### A crystal with the target minimum direct gap among crystals that contain hydrogen

Among 13 crystals that contain hydrogen, I searched for one with a minimum direct gap of 4.44 eV, to within 0.10 eV, calculating candidates one by one with vdW-DF-cx in SIESTA 5.4.2.

Below is the volume per atom of each candidate, taken from earlier calculations.

```
candidate,volume per atom (Å³)
BaLiH3 (cubic perovskite),12.67
Sr2HN (R-3m),19.43
Sr2PH (P3m1),28.88
KBaH3 (cubic perovskite),20.44
RbCdHCO3 (P-6m2),14.19
In2H2C (I-4m2),18.81
CaH12Br2O6 (P321),10.18
PHF2 (P2_12_12_1),11.85
CaH2O2 (P-3m1),10.58
KAl2TlH8 (Cmmm),11.81
ScHO2 (Cmc2_1),10.28
BaHBr (P4/nmm),24.42
NaScH2F2 (R3m),11.88
```

The choice is guided by earlier results for crystals that contain hydrogen, where a larger volume per atom has mostly come with a smaller minimum direct gap. Starting with Sr2HN, I obtain a minimum direct gap of 1.85 eV. The result is too low. Next is CaH12Br2O6, whose volume per atom is smaller at 10.18 Å³, and it gives 4.37 eV. So this is the one, found after two runs.